We search 10 crystals that contain gallium for a band gap of 1.107 eV, allowing 0.100 eV. The band gap of each candidate is computed separately with G0W0@PBEsol in VASP. Before these calculations, all structures were relaxed with a different method, LDA.

The mean atomic masses of the candidates, known in advance, are:

```
candidate,structure,mean atomic mass (u)
GaP,wurtzite,50.35
Ga3SbAsP,Imm2,72.80
AlGaIn2O6,P-6m2,42.23
GaAlAs2,P-4m2,61.64
GaAlAs2,R3m,61.64
Ga3AlN4,P3m1,36.52
GaAlP2,P-4m2,39.66
GaIn2P3,Cm,65.38
GaAlN2,P-4m2,31.18
GaInN2,P-4m2,53.14
```

Among crystals that contain gallium, a higher mean atomic mass has mostly gone with a smaller band gap in earlier results, and the search uses this as a guide.

First, GaAlAs2 (P-4m2): the result is 1.821 eV.

The result exceeds the target. We move to a higher mean atomic mass and take Ga3SbAsP (72.80 u), which yields 1.131 eV.

This crystal falls within the tolerance and is therefore the match. The search took two runs.